**ZnHg4Se5 (R3m): finding the biaxial strain in the (0001) plane that gives a chosen strain normal to the plane**

We seek the biaxial strain in the (0001) plane at which the strain normal to the plane of ZnHg4Se5 (R3m) comes to 0.509 %, within 0.090 %. Each run is a calculation with Stillinger-Weber in LAMMPS. Only the settings -1, -0.5, +0.5 and +1 % can be computed.

A first calculation at -1 % gives 0.913 %. The value so far is too high. It is known that a crystal that is stretched in a plane usually gets thinner across it. The next setting is therefore -0.5 %, on the side this points to. It gives 0.457 %. This meets the target of 0.509 % within the tolerance. The search stops after two runs.